Calculations with HSE06 in the unnamed plane-wave code are used to determine the share of N replaced by P at which the density of GaN (rock salt) comes to 5.315 g/cm³, within a tolerance of 0.100 g/cm³. Runs can be made at 0, 25, 50, 75 and 100 %, but not at values in between or beyond these.

At 50 %, the initial run gives a value of 5.779 g/cm³. This is too high, and a single run does not tell us which way to move, so a second run is made at 75 %. It gives 5.323 g/cm³. With this result inside the tolerance, the search stops, having taken two runs in total.